**Search among crystals of four elements for a wanted mean nearest-neighbour distance**

The search covers 15 crystals of four elements. Sought: a mean nearest-neighbour distance of 2.296 Å within 0.030 Å, calculated with MACE-MPA-0 in MACE 0.3.16, one candidate per run. Listed below, the mean atomic mass of every candidate, known beforehand.

| candidate | structure | mean atomic mass (u) |
|---|---|---|
| AlIn4As2P3 | R3m | 72.9 |
| Al4InSb4P | I-4 | 74.1 |
| Na2Li2SeO | R3m | 25.8 |
| Mg3Hg3Se5S | P31m | 91.8 |
| LiAgSi2B2 | P-3m1 | 32.1 |
| CsLuMn2O6 | P-6m2 | 51.4 |
| Ba3Al3Si2Ge | R32 | 69.1 |
| Mg3Zn4CdO8 | Pm | 35.9 |
| La2GaInO6 | P4/mmm | 55.8 |
| Ba2NbPbO6 | Amm2 | 67.1 |
| CsLi6BiO6 | R-3m | 34.3 |
| Cu2HgGeS4 | P1 | 66.1 |
| SnPb2Se2S | I4mm | 120.5 |
| NbCr2WN2 | P4mm | 68.1 |
| YPbPS | P4/mmm | 89.8 |

Among crystals of four elements, those with a higher mean atomic mass have mostly had a larger mean nearest-neighbour distance in earlier results. The choice follows this trend.

First candidate: AlIn4As2P3, with a mean nearest-neighbour distance of 2.540 Å.

Since the value is above the target, CsLuMn2O6 follows, with its lower mean atomic mass of 51.4 u. It gives 2.085 Å.

From a linear estimate the target lies at a mean atomic mass of about 61.4 u. Cu2HgGeS4, with 66.1 u, comes nearest of those left and gives 2.300 Å.

The target was 2.296 Å, and this crystal meets it. Search stopped after three runs.